## Matching a required density within crystals that contain magnesium

The question is which of these 14 crystals that contain magnesium has a density of 6.517 g/cm³, within 0.100 g/cm³. The density is calculated with CHGNet 0.3.0 in the chgnet package, one candidate at a time.

The following list gives the mean atomic mass of each candidate, known in advance.

\begin{tabular}{lrr}
\hline
candidate & structure & mean atomic mass (u) \\
\hline
MgZnO2 & R-3m & 30.42 \\
MgCu2O3 & Pmmn & 33.23 \\
MgZn4CuO6 & P3m1 & 37.11 \\
MgCd2HgO4 & R3m & 64.21 \\
MgCo3C & Pm-3m & 42.62 \\
TmMg3 & Cu3Au type & 60.46 \\
MgHgSe2 & P-4m2 & 95.71 \\
MgCd3Sn4O8 & P3m1 & 60.27 \\
MgZnO2 & P-6m2 & 30.42 \\
MgZnCd2O4 & R3m & 47.31 \\
Mg2CrSO8 & Amm2 & 21.72 \\
Mg2SeS & P4/mmm & 39.91 \\
MgPb2TeO6 & Fm-3m & 66.23 \\
MgCdS2 & P3m1 & 50.21 \\
\hline
\end{tabular}

Among crystals that contain magnesium, a higher mean atomic mass has mostly gone with a higher density in earlier results, so the next candidate is chosen accordingly.

For Mg2SeS, the first candidate, the result is 3.442 g/cm³. Since the value falls short, a candidate with a higher mean atomic mass comes next. That is MgPb2TeO6 (66.23 u), which gives 8.357 g/cm³. Drawing a straight line through the last two results gives a mean atomic mass of roughly 56.38 u. The closest remaining match is MgCd3Sn4O8 at 60.27 u, with a result of 5.869 g/cm³. Linearly, the last two results point to a mean atomic mass near 61.82 u. The next candidate is TmMg3, whose mean atomic mass of 60.46 u is nearest, and it gives 4.041 g/cm³. The value for TmMg3 went away from the target despite its mean atomic mass, so that property alone does not settle it. The search goes on from here. To bring the value up, the next candidate has a higher mean atomic mass: MgCd2HgO4 (64.21 u). The result is 6.550 g/cm³. That is within the tolerance, so this crystal is the one being looked for.